The question addressed here is at which biaxial strain in the (001) plane the in-plane stress of Au2PTe3I2 (Pm) comes to -0.7 GPa within 0.1 GPa. Calculations with PBE in VASP provide the answer. Calculations are available only at the settings -2, -1, +1 and +2 %.

Starting at +2 %, the calculation returns 1.3 GPa. Physical reasoning fixes the next step. The present value is too high, and more stretching needs more tensile stress, so the search continues with +1 %, giving 0.7 GPa. A straight line through the last two runs reaches the target at about -1.3 %. The nearest available setting is -1 %, which gives -0.7 GPa. The target of -0.7 GPa is thereby met within the tolerance, and the search ends after three runs.